We searched for the biaxial strain in the (0001) plane at which Mn5Si3 (P6_3/mcm) had a density of 6.784 g/cm³, allowing a deviation of 0.009 g/cm³. All runs used PBEsol in VASP. We restricted ourselves to -1, -0.5, 0, +0.5 and +1 %, because no calculations could be carried out at any other setting.

Our first run was at +1 %. It gave 6.755 g/cm³.

At this point the value was too low. We knew that stretching a crystal usually lowers its density, so we chose +0.5 % as the next setting, on the side that this pointed to. It gave 6.802 g/cm³. The search finished with no match. Between the neighbouring settings +0.5 % and +1 % the result passed through the target of 6.784 g/cm³, but neither run came within the tolerance. The closer of the two was +0.5 %, which gave 6.802 g/cm³. A straight line through both results reached the target at about +0.69 %.